## Finding the biaxial strain in the (001) plane at which Zr2Hf3O10 (I4/mmm) reaches a wanted mean nearest-neighbour distance

We look for the biaxial strain in the (001) plane at which Zr2Hf3O10 (I4/mmm) has a mean nearest-neighbour distance of 2.21 Å (to within 0.01 Å), using MACE-MPA-0 in MACE 0.3.16. Runs can be performed at -1.5, 0, +1.5 and +3 %, but not at any intermediate setting.

Starting at −1.5 %, we obtain 2.19 Å. So far the value is too low. We know that stretching a crystal usually moves its atoms apart, so the search continues with +1.5 % and obtains 2.23 Å. The last two runs suggest, on a straight line, a setting of about 0.0 %. We use 0 % and get 2.21 Å. This lies within the tolerance, which completes the search.

All the runs described above appear in the following table, in the order in which they were made.

| strain (%) | mean nearest-neighbour distance (Å) |
|---|---|
| −1.5 | 2.19 |
| 1.5 | 2.23 |
| 0 | 2.21 |